Which of 14 crystals of space group I-4m2 that contain oxygen has a degree of spin polarisation near the Fermi level of 62.46 %, within 3.00 %? The degree of spin polarisation near the Fermi level is calculated for one candidate at a time with PBEsol in VASP. Previous calculations give the following mean nearest-neighbour distances for the candidates.

\begin{tabular}{lr}
\hline
candidate & mean nearest-neighbour distance (Å) \\
\hline
ErNbO4 & 2.0049 \\
Mg2Co3O5 & 1.9239 \\
Zn2CuO3 & 1.9605 \\
Mg2Cu3O5 & 1.9428 \\
ErTaO4 & 2.0091 \\
Li2CoCuO4 & 1.9302 \\
Li2FeCuO4 & 1.9449 \\
Zn4CuO5 & 1.9652 \\
HfVO4 & 1.9472 \\
Na2MnNiO4 & 1.9346 \\
TaVO4 & 1.9751 \\
ErVO4 & 1.9071 \\
NbCrO4 & 1.9741 \\
TiTaO4 & 1.9915 \\
\hline
\end{tabular}

Previous calculations on crystals of space group I-4m2 that contain oxygen show that a higher degree of spin polarisation near the Fermi level is mostly found together with a larger mean nearest-neighbour distance. The next candidate is chosen with this in mind. NbCrO4 is calculated first. Its degree of spin polarisation near the Fermi level is 70.09 %. The result is too high, so a crystal with a smaller mean nearest-neighbour distance is taken next: Zn4CuO5, with a mean nearest-neighbour distance of 1.9652 Å. It gives 61.69 %. This crystal therefore meets the requirement, and the search concludes after two runs.